## Selection of a crystal with a prescribed elastic constant C11 from crystals of three elements

This record addresses the following question: which of 9 crystals of three elements has an elastic constant C11 of 285 GPa, within 8 GPa? The elastic constant C11 is calculated for one candidate at a time with PET-OMat-S in UPET.

The table below lists, for each candidate, the mean nearest-neighbour distance obtained in earlier calculations.

| candidate | structure | mean nearest-neighbour distance (Å) |
|---|---|---|
| Al3As2P | P3m1 | 2.434 |
| V3Mo2N5 | R-3m | 2.081 |
| TaIrGe | half-Heusler | 2.609 |
| Zn2Ni3O5 | R-3m | 2.130 |
| Hg8SeS7 | P3m1 | 2.602 |
| Si2PbC3 | P6_3mc | 1.939 |
| HfVSi | half-Heusler | 2.647 |
| Sc2Al2Sn | P4/mbm | 2.735 |
| Ti4Co3Ni | Im-3m | 2.585 |

For crystals of three elements, earlier results indicate that mean nearest-neighbour distance and elastic constant C11 mostly move in opposite directions. Candidates with a larger mean nearest-neighbour distance are therefore expected to have a lower elastic constant C11.

1. Calculated first, Ti4Co3Ni has an elastic constant C11 of 179 GPa.
2. Since the result is below target, Zn2Ni3O5 is chosen for its smaller mean nearest-neighbour distance of 2.130 Å. It gives 288 GPa.

This value lies within the tolerance, which identifies the crystal sought. The search stops after two runs.